**The minimum direct gap of WS2 (R3m) as a function of number of layers**

This section follows a search for the number of layers at which the minimum direct gap of WS2 (R3m) equals 1.85 eV within 0.01 eV, using PBE+D3(BJ) in GPAW 26.7.0. Runs exist for 1, 2, 3 and 4 layers and for no other settings, so the question has to be answered on this grid.

The search begins at 4 layers, where the value is 1.69 eV. Since the first run, made at the end of the range, gave a value that was too low, every setting that could raise it lies on the same side. We take 3 layers next and find 1.77 eV. That step was not large enough, although the direction was correct. At 2 layers, further along, the result is 1.85 eV. Since this lies within the tolerance, no further runs are needed. In total the search took three runs.